Aim: find which of 13 crystals that contain gallium reaches a band gap of 6.1 eV, give or take 0.2 eV. Method revPBE+D3(BJ), program CP2K, one crystal at a time. I did not relax the structures with the method used for these numbers. They were relaxed with PBE first.

For all candidates the mean atomic mass is known beforehand, as listed here:

| candidate | structure | mean atomic mass (u) |
|---|---|---|
| GaInAsN | P3m1 | 68.37 |
| Ga3InP4 | Cm | 55.99 |
| GaInSb2 | P-4m2 | 107.02 |
| AlGaO3 | R-3 | 28.94 |
| Ga5As2P3 | R3m | 59.14 |
| Al2GaF9 | P-3m1 | 24.56 |
| Ga3InO6 | Cm | 42.00 |
| AlGaIn2P4 | Cm | 56.28 |
| AlGaIn3As5 | Cm | 81.58 |
| Al2GaP3 | Cmc2_1 | 36.10 |
| Ga2In3As3P2 | R3m | 77.06 |
| GaIn4Sb3As2 | R3m | 104.41 |
| AlGaO3 | Cm | 28.94 |

Earlier results for crystals that contain gallium show that those with a higher mean atomic mass mostly have a smaller band gap. I use this to choose the next candidate. First candidate: Ga3InP4. Its band gap comes out as 0.9 eV. Too low, so next a crystal with a lower mean atomic mass: Al2GaF9, at 24.56 u. It gives 6.0 eV. The search ends with Al2GaF9 at 6.0 eV, in two runs.